# Mean nearest-neighbour distance among crystals that contain gallium

The question: which of 12 crystals that contain gallium has a mean nearest-neighbour distance of 2.68 Å, within 0.01 Å? The mean nearest-neighbour distance is calculated with optB86b-vdW in VASP, for one candidate at a time. The mean atomic mass is already known for every candidate. It is listed below.

```
candidate              mean atomic mass (u)
Ga2Au (antifluorite)                  112.1
Y3GaO (Pm-3m)                          70.5
GaIn2AsN2 (P3m1)                       67.0
Ga6SbAs3P2 (P3m1)                      68.9
Hf2GaC (R-3m)                         109.7
GaAs (zinc blende)                     72.3
SrGa2Au3 (P6/mmm)                     136.3
AlGaCu (half-Heusler)                  53.4
Ga2In2As3P (R3m)                       78.1
Ga2InAu2 (P6_3/mmc)                   129.6
GaPb (R-3m)                           138.5
AlGaCo (half-Heusler)                  51.9
```

We use a rule from earlier results for crystals that contain gallium. A higher mean atomic mass usually comes with a larger mean nearest-neighbour distance. This guides the choice.

AlGaCu comes first. Its mean nearest-neighbour distance is 2.49 Å. Too low. The next candidate should have a higher mean atomic mass. We take Ga2In2As3P (78.1 u), which gives 2.50 Å. That is too low. So we pick a crystal with a higher mean atomic mass: Hf2GaC, whose mean atomic mass is 109.7 u. It gives 2.43 Å. Hf2GaC does not follow the rule of thumb. Its result is further from the target. Other things besides the mean atomic mass matter, so we press on. A higher mean atomic mass should bring the value up. So we try GaPb, at 138.5 u. The result is 3.22 Å. A straight line through the last two results puts the target at a mean atomic mass of about 118.8 u. Of the candidates left, Ga2Au comes nearest, at 112.1 u, and it gave 2.66 Å. This is below the target. Next comes Ga2InAu2, whose mean atomic mass is higher: 129.6 u. It gives 2.68 Å. This is the crystal we were looking for.